At which biaxial strain in the (0001) plane does the density of AlGaIn2Sb4 (P3m1) reach 5.283 g/cm³, within 0.020 g/cm³? Calculations with PBEsol in CP2K 2026.2 answer this. Settings other than -2.4, -1.2, 0, +1.2 and +2.4 % are not available.

First run: 0 %, with 5.178 g/cm³. With the value too low and given that stretching a crystal usually lowers its density, the next run uses -1.2 %. It gives 5.272 g/cm³. The result is within the tolerance, so the search stops here, after two runs.